At which pressure does the minimum direct gap of ZnSO4 (F-43m) reach 8.524 eV, within 0.050 eV? We answer this with GLLB-SC calculations in GPAW 26.7.0. The atomic positions and cells had been relaxed with PBEsol before these runs. The choice is limited to 0, 1.5, 3, 4.5 and 6 GPa. A run at a setting in between is not possible.

The first run, at 0 GPa, gives 8.012 eV. The first run used the setting at one end of the range, and its result was too low. Only settings on one side remain. The next run uses 1.5 GPa and gives 8.287 eV. A linear estimate puts the target at about 2.8 GPa. We choose the nearest setting, 3 GPa. The run gives 8.534 eV. The value matches 8.524 eV within the tolerance, and no further run is needed.

All runs described above are listed here in order.

```json
[
  {"pressure (GPa)": 0, "minimum direct gap (eV)": 8.012},
  {"pressure (GPa)": 1.5, "minimum direct gap (eV)": 8.287},
  {"pressure (GPa)": 3, "minimum direct gap (eV)": 8.534}
]
```